**Finding the biaxial strain in its plane that gives MoTe2 (single layer) the wanted band gap**

We seek the biaxial strain in its plane at which MoTe2 (single layer) attains a band gap of 1.035 eV to within 0.020 eV, determining it through PBE calculations in the unnamed plane-wave code. Because runs can be performed only at 0, +1.5, +3 and +6 %, the discussion that follows is confined to these settings.

Starting at 0 %, one obtains 1.078 eV. A value that is too high at the very end of the range leaves only the settings on one side to be tried, and the search accordingly moved to +1.5 %, where the result was 0.964 eV. The search thus closed without success. Between the adjacent settings 0 % and +1.5 % the result passes through the target of 1.035 eV, yet neither of them lies within the tolerance. The nearer is 0 %, which gives 1.078 eV, and linear interpolation between the two results points to a setting of about +0.6 %.